The Fermi velocity of crystals of space group P-6m2 and the search for a target value

The aim was to find, among 10 crystals of space group P-6m2, a crystal with a Fermi velocity of 1.77 ×10⁵ m/s within 0.20 ×10⁵ m/s. Calculations used SCAN in VASP, one candidate after another. The crystal structures had been relaxed beforehand with PBEsol.

The known mean atomic mass of every candidate is listed below.

| candidate | mean atomic mass (u) |
|---|---|
| HfTaN2 | 96.9 |
| HfVN2 | 64.4 |
| ZrWC2 | 74.8 |
| Fe2CoNi | 57.3 |
| CoNiPd2 | 82.6 |
| HfNbN2 | 74.9 |
| In2CoCu | 88.0 |
| WMoN2 | 77.0 |
| AlAg2Sn | 90.4 |
| ZrCrN2 | 42.8 |

Earlier results for crystals of space group P-6m2 show that those with a higher mean atomic mass mostly have a higher Fermi velocity. We used this to guide the choice. For Fe2CoNi, the first candidate, the Fermi velocity is 2.64 ×10⁵ m/s. The result exceeds the target. ZrCrN2, with its lower mean atomic mass of 42.8 u, gives 1.74 ×10⁵ m/s. This is the crystal that was sought.